## Selecting from crystals that contain chlorine for a required mean nearest-neighbour distance

Using PET-OMat-S in UPET 0.3.1, we calculate the mean nearest-neighbour distance of 10 crystals that contain chlorine one after the other until one of them comes within 0.020 Å of 2.570 Å. For every candidate we already know the mean atomic mass, as listed below.

| candidate | mean atomic mass (u) |
|---|---|
| CsZrCl3 (P6_3/mmc) | 66 |
| Li3ICl2 (I4/mmm) | 36 |
| CsK3Ta2Cl12 (P-4m2) | 58 |
| Na2NiCl4 (Pbam) | 35 |
| Hg2PCl (R3m) | 117 |
| K2SnPbCl6 (P4/mmm) | 62 |
| Li2PtCl6 (Fm-3m) | 47 |
| KYBr2Cl2 (R3m) | 60 |
| K3BaSe2Cl (P4/mmm) | 64 |
| KCuCl2 (P4/mmm) | 43 |

For crystals that contain chlorine, earlier calculations show that the mean nearest-neighbour distance is mostly larger where the mean atomic mass is higher. We made use of this trend when choosing candidates.

1. First we calculate CsK3Ta2Cl12 and obtain 2.684 Å.
2. To bring the value down, we take Li2PtCl6, which has a lower mean atomic mass (47 u). This gives 2.563 Å.

This is within the tolerance of the target value, so this crystal is the one we wanted and no further candidates need to be checked.